For GaCuO2 (R-3m), the biaxial strain in the (0001) plane giving an isotopically pure lattice thermal conductivity at 300 K of 18.2 W/(m K) within 0.3 W/(m K) is located with PET-OMAD-S calculations in UPET 0.3.1. Calculations are available only at -1, 0, +1 and +2 %.

We start at 0 %, which gives 16.0 W/(m K). The value is too low. Since a single run gives no direction, a second run follows at +1 %, giving 14.2 W/(m K). A straight line through the last two runs reaches the target at about -1.2 %. The nearest available setting, -1 %, gives 18.4 W/(m K). This meets the target within tolerance, which ends the search.